Calculations with PBEsol in GPAW 26.7.0 were used to find the biaxial strain in its plane at which Sn4TeSe3 (single layer) has a minimum direct gap of 0.69 eV, within 0.01 eV. No runs can be made at settings other than 0, +0.75, +1.5 and +2.25 %.

A first run was made at +0.75 % and gave 0.61 eV. Too low a value was obtained, and one run does not show which way to go. A second run at +2.25 % gave 0.76 eV. A linear estimate from the last two runs puts the target at about +1.55 %, so the nearest setting available, +1.5 %, was used next. It gave 0.69 eV. This agrees with the target of 0.69 eV within the tolerance. In total, three runs were made.